This section looks for the pressure at which the lattice parameter c of NbInS4 (Cmmm) is 3.5569 Å, within 0.0040 Å. All runs use PBEsol in CP2K. The accessible settings are limited to 0, 2, 4, 6 and 8 GPa, and no intermediate values can be run.

At 0 GPa, the first run gives 3.6143 Å. So far the result is too high, and pressure usually shortens the lattice parameters. This points to 4 GPa as the next setting, which yields 3.5739 Å. From a linear estimate through the last two runs, the target lies near 5.7 GPa. The run at 6 GPa, the closest available, gives 3.5548 Å. Here the result falls within the tolerance, which concludes the search.